Selecting among crystals that contain palladium by density of states near the Fermi level

Which of 13 crystals that contain palladium has a density of states near the Fermi level of 1.753 states/eV per atom, within 0.050 states/eV per atom? To answer this, the density of states near the Fermi level is calculated with BEEF-vdW in VASP 6.6.1 for one candidate after another.

From earlier calculations, the mean nearest-neighbour distance is already known for each candidate. The values are as follows.

```
candidate	structure	mean nearest-neighbour distance (Å)
AuPd3	I4/mmm	2.851
Pd3Pt	Cu3Au type	2.813
NiPdGe2	P2_1/m	2.436
Ti3Pd5	P4/mmm	2.693
CuPd2Sn	Heusler	2.763
Ti2TaPd3Ge3	Amm2	2.581
Fe2PdPt5	I4/mmm	2.778
TaPd	P4/mmm	2.829
Ti3Pd2	I4/mmm	2.688
Ti2Pd3MoGe3	Amm2	2.571
InCuPd2	Heusler	2.761
PdPtSi2	Pmc2_1	2.459
V3Pd2	I4/mmm	2.589
```

Since earlier results for crystals that contain palladium mostly pair a larger mean nearest-neighbour distance with a higher density of states near the Fermi level, the mean nearest-neighbour distance of each candidate serves as a guide to its density of states near the Fermi level.

1. Starting with Ti3Pd5, the calculated density of states near the Fermi level is 0.803 states/eV per atom.
2. Since the value is too low, the next choice is AuPd3, with a larger mean nearest-neighbour distance of 2.851 Å. The result is 1.720 states/eV per atom.

The result lies within the tolerance, which makes this the crystal the search set out to find.